Search among 11 crystals that contain molybdenum for a longitudinal speed of sound of 9.57 km/s, tolerance 0.20 km/s. Method: PBEsol in Quantum ESPRESSO, one candidate per run. The candidates and their mean nearest-neighbour distance, as found in earlier calculations, are as follows.

```
candidate	structure	mean nearest-neighbour distance (Å)
TiTaMo2	Heusler	2.74
Mo3Ge	Pm-3n	2.52
PtMo	Pmma	2.72
TiMo2	I4/mmm	2.68
TiMoN2	Imm2	2.14
ZrMo2	cubic Laves	2.81
MoSb	WC type	2.71
CaMoN2	P6_3/mmc	2.18
V2MoB6	R-3m	1.92
PtWMo2	P4/mmm	2.77
HfMo2	cubic Laves	2.80
```

For crystals that contain molybdenum, earlier results show a trend: those with a larger mean nearest-neighbour distance mostly have a lower longitudinal speed of sound. The search uses this.

The first run is on PtMo. It gives 5.64 km/s.

Too low. We choose TiMoN2, with a smaller mean nearest-neighbour distance of 2.14 Å. It gives 9.56 km/s.

This is the crystal in question, and the search is done.